**Search among crystals with the half-Heusler structure for a target minimum optical phonon frequency**

We have been working through 11 crystals with the half-Heusler structure to find one with a minimum optical phonon frequency of 78.22 cm⁻¹, within 9.00 cm⁻¹, by calculating the minimum optical phonon frequency of each candidate in turn with PET-MAD-S 1.6 in UPET 0.3.1. The table below lists the volume per atom of the candidates, taken from calculations carried out earlier.

```
candidate  volume per atom (Å³)
TiNiSi                     14.1
BaIBr                      43.2
ZnAgP                      17.5
ZrRuTe                     20.8
LiZnN                       9.6
BaICl                      40.9
MgAuSb                     22.7
HfPtGe                     19.1
CaAuBi                     27.7
YInPd                      24.5
KInSn                      33.6
```

For crystals with the half-Heusler structure, previous results indicate that the minimum optical phonon frequency tends to be lower where the volume per atom is larger, and the choice of the next candidate followed this trend.

The search opened with MgAuSb, which gave 126.93 cm⁻¹. This is too high, so we turned next to a crystal with a larger volume per atom, namely CaAuBi, whose volume per atom is 27.7 Å³. It gave 87.56 cm⁻¹. With the value above the target, we moved to KInSn, whose volume per atom of 33.6 Å³ is larger, and found 118.18 cm⁻¹. The value for KInSn went the wrong way, contrary to the rule we had assumed, so other influences besides the volume per atom must play a part. We kept searching. Since the value lay above the target, the next candidate was BaICl, which has a larger volume per atom of 40.9 Å³, and its calculation returned 88.42 cm⁻¹. The result was too high. We therefore chose a candidate with a larger volume per atom, BaIBr with 43.2 Å³, and obtained 77.00 cm⁻¹. The target of 78.22 cm⁻¹ is therefore met by BaIBr, with a value of 77.00 cm⁻¹, and five runs were needed to find it.